The question addressed here is at which strain along [100] under uniaxial stress the band gap of YAl2Ga4InN8 (Pm) reaches 1.57 eV, within 0.01 eV. It is answered by LDA calculations in GPAW. All values refer to crystal structures that had been relaxed with PBEsol in an earlier step. Calculations can be carried out only at -2.4, -1.2, 0, +1.2 and +2.4 %.

Starting at 0 %, the calculation returns 1.53 eV. This is below the target. To establish which way the value changes, a second run is made at -1.2 %, with the result 1.57 eV. This value meets the target of 1.57 eV within the tolerance, and no further run is needed.